For AlGa2N3 (I-4m2), we vary the shear strain between [100] and [001] until the mean nearest-neighbour distance matches 1.9151 Å to within 0.0009 Å, calculated with PBEsol in VASP. Only the settings 0, +1.5, +3 and +4.5 % are admissible for the calculations.

Starting from 0 %, the calculation gives 1.9206 Å.

The opening run at the edge of the range produced a value that is too high. With one side excluded, the search continues at +3 %, which yields 1.9126 Å.

Linear estimation from the two latest runs gives about +2.1 %. The nearest available setting is +1.5 %, which returns 1.9169 Å.

Between the neighbouring settings +1.5 % and +3 %, the results enclose the target of 1.9151 Å without either falling inside the tolerance. The best available value is 1.9169 Å, obtained with +1.5 %. Interpolating linearly, the target would be reached at about +2.1 %.

All runs described above are listed below in the order performed.

| strain (%) | mean nearest-neighbour distance (Å) |
|---|---|
| 0 | 1.9206 |
| 3 | 1.9126 |
| 1.5 | 1.9169 |